The question considered here is which thickness of a film with (100) faces brings the band gap of GaTlSe2 (I4/mcm) to 1.26 eV, to within 0.02 eV. It is answered by calculations in VASP with r2SCAN. The crystal structures used in these calculations had previously been relaxed with LDA. Runs were possible at 3.9, 7.8, 11.7 and 15.6 Å only, and the discussion below is confined to these settings.

A first run is made at 15.6 Å, yielding 0.84 eV. An extreme setting was chosen for the first run, and the result falls short of the target. Consequently the search is confined to one side of the range. The next run, at 11.7 Å, returns 0.91 eV. Since the direction was correct but the step too small, the search proceeds further, to 3.9 Å, where the value is 1.25 eV. This lies within the tolerance, and the search therefore ends after three runs.